The aim was to find the biaxial strain in the (001) plane that brings the mean nearest-neighbour distance of Ga2CuAgSe4 (I-4) to 2.4379 Å, within 0.0020 Å. I calculated it with PBEsol in VASP 6.6.1. Only the settings -2, -1, 0, +1 and +2 % are open to calculation here.

The first run, at 0 %, gives 2.4310 Å. So far the value is too low. Since stretching a crystal usually moves its atoms apart, I moved to +2 %, which gives 2.4465 Å. A straight line through the two latest runs points to about +0.9 %. The nearest available setting is +1 %, where I obtained 2.4385 Å. I accepted this value, since it lies within the tolerance, and made no further runs.